The band gap of Sr2ScS3F (I4mm) should come to 1.862 eV, within 0.008 eV. The pressure that achieves this is sought with PBE in VASP. The available settings are 0, 1.5, 3 and 4.5 GPa, and nothing in between can be run.

A first calculation at 3 GPa returns 1.753 eV. Too low so far. With a single point the direction is unknown, so 4.5 GPa is tried next, giving 1.697 eV. From the last two runs, a linear estimate gives roughly 0.1 GPa. 0 GPa is the nearest setting on offer, and it yields 1.860 eV. Here the search ends, since the result is within the tolerance.